## Matching a wanted density within crystals of space group P3m1

Among 10 crystals of space group P3m1, we search for one whose density is 9.06 g/cm³ within 0.30 g/cm³. The candidates are calculated one by one with PET-OMat-S, using UPET.

Each candidate's mean atomic mass is already available and is shown in the table.

```
candidate	mean atomic mass (u)
Co6Ni2SiGe3	59.7
CuPd2Sn	98.8
AlFeAsN	42.9
CoNi2Cu2Pt	83.1
GaIn2SbAs2	95.2
NbCrW3N5	76.6
TiVMoN3	39.5
TaGe2Pb2C	125.4
AlGa4InAs6	72.5
CdS	72.2
```

To choose among the candidates, we relied on a trend seen in earlier results for crystals of space group P3m1: a higher mean atomic mass mostly comes with a higher density.

We start with TiVMoN3, which gives 6.91 g/cm³.

Too low, so we move to a higher mean atomic mass. The candidate Co6Ni2SiGe3 has 59.7 u and gives 8.69 g/cm³.

A straight-line estimate through the latest two results gives a mean atomic mass of about 63.9 u. Of the candidates not yet calculated, CdS lies nearest, at 72.2 u, and yields 4.59 g/cm³.

With CdS the value went the wrong way, contrary to the rule of thumb. This shows that the mean atomic mass alone does not decide the result, and the search goes on. To bring the value up, we take TaGe2Pb2C, which has a higher mean atomic mass (125.4 u). This gives 8.91 g/cm³.

Since this crystal meets the target, we stop here.